# Searching crystals of space group P4/mmm for a chosen longitudinal speed of sound

This search goes through 9 crystals of space group P4/mmm to find one with a longitudinal speed of sound of 5.401 km/s, within 0.100 km/s. The longitudinal speed of sound is calculated with PBEsol in the unnamed code, one candidate at a time. Before we start, let's look at the volume per atom of each candidate, as found in earlier calculations.

```
candidate,volume per atom (Å³)
TiNbAl6,15.617
Zr4AgAu,20.541
InSb2BrO4,15.504
Nb4CN3,10.634
YBi2ClO4,16.324
Sc2AlGa,18.437
RuW,14.544
Ta3Nb,17.647
ZnCdSn2O4,13.805
```

Earlier results for crystals of space group P4/mmm show that those with a larger volume per atom mostly have a lower longitudinal speed of sound. We can use this to guide the choice.

First on the list is YBi2ClO4, which gives a longitudinal speed of sound of 4.114 km/s. That falls short, so the next candidate is ZnCdSn2O4, with a smaller volume per atom of 13.805 Å³. Its result is 4.877 km/s. This is too low, so a crystal with a smaller volume per atom is taken next: Nb4CN3, with 10.634 Å³. It gives 8.167 km/s. After three runs, it is time to take stock. The rule behind the search, together with the results we have, places the wanted volume per atom between 10.634 Å³ and 13.805 Å³. No candidate that is still untried lies in that range. Of everything computed, ZnCdSn2O4 came nearest, at 4.877 km/s.